Finding the right thickness of a film with (001) faces for a chosen mean nearest-neighbour distance in InCl (Cmcm)

The task is to find the thickness of a film with (001) faces at which InCl (Cmcm) has a mean nearest-neighbour distance of 2.8050 Å, within 0.0009 Å, using r2SCAN calculations in the unnamed plane-wave code. The search is confined to 6.8, 11.3, 15.8 and 20.3 Å, as these are the only settings at which runs can be made.

A first calculation is made at 6.8 Å. It returns 2.7780 Å.

With the first run at a limit of the range and its value too low, the remaining candidates all lie on one side. Trying 11.3 Å next gives 2.7994 Å.

Closer, but not close enough. Pushing on to 15.8 Å gives 2.8047 Å.

That meets the target within the tolerance, so no further runs are needed.